For Al2Cu9Ru (P-3m1), the pressure is varied until the lattice parameter c comes to 9.99 Å, within 0.01 Å. The calculations use SevenNet-0 in SevenNet. The available settings are 0, 2.5, 5, 7.5 and 10 GPa, and runs at any other setting are not possible.

Starting at 2.5 GPa gives 10.16 Å.

The search moves to 5 GPa, because the value is too high and pressure usually shortens the lattice parameters. At 5 GPa the result is 10.10 Å.

The last two results, joined by a straight line, reach the target at about 9.6 GPa. At 10 GPa, the nearest available setting, the result is 9.99 Å.

This is within the tolerance, and the search ends after three runs.